Search among crystals that contain strontium for a given volume per atom

The question is which of 14 crystals that contain strontium has a volume per atom of 10.4 Å³, within 0.7 Å³. The volume per atom is calculated with PBEsol in VASP 6.6.1, one candidate after the other.

For all candidates, the mean atomic mass is known in advance:

| candidate | mean atomic mass (u) |
|---|---|
| BaSrScNbO6 (R3) | 45.9 |
| SrCa2AsN (P4/mmm) | 51.3 |
| SrF2 (P-62m) | 41.9 |
| Ba2SrTi3O9 (Cmmm) | 43.3 |
| SrLa3As3S (P-6m2) | 95.1 |
| Sr2Fe2S2OF2 (I4/mmm) | 45.0 |
| SrNb2PbO6 (P4/mmm) | 57.7 |
| SrIn3 (P6_3/mmc) | 108.0 |
| SrZn2AsP (P3m1) | 64.9 |
| SrHfO3 (R-3) | 62.8 |
| SrCa2PN (P4/mmm) | 42.6 |
| SrCa2As2 (P-3m1) | 63.5 |
| Sr2MnCoO6 (P4/mmm) | 38.5 |
| BaSrTi2O6 (R3m) | 41.7 |

In earlier results for crystals that contain strontium, the mean atomic mass and the volume per atom mostly rise together. A higher mean atomic mass points to a larger volume per atom. This guides the search.

1. Candidate 1 is Ba2SrTi3O9, with a result of 12.3 Å³.
2. Too high. We pick a candidate with a lower mean atomic mass, Sr2MnCoO6 (38.5 u). The result is 10.8 Å³.

This is the one that was looked for. The search stops after two runs.